The goal is a minimum direct gap of 0.906 eV for Sn4SeS7 (R3m), with a tolerance of 0.006 eV, and the setting we vary is the biaxial strain in the (0001) plane. Each run is a PW91 calculation in SIESTA. Just so it's clear, the relaxation of the structures was done earlier, with PBEsol. We can only run the calculation at a fixed set of settings, namely 0, +1.2, +2.4 and +3.6 %.

So first we try 0 %. That gives 0.923 eV. So the opening run was at the edge of the range, and it gave too high a value. There is no room to go further out, which means every remaining candidate is on one side. We take +1.2 % next and get 0.894 eV. The search ends without a match. Settings 0 % and +1.2 % are neighbours, and the target of 0.906 eV lies between their results, but neither result is within the tolerance. The closer of the two is +1.2 %, at 0.894 eV. Drawing a straight line between the two results, the target would be reached at about +0.7 %.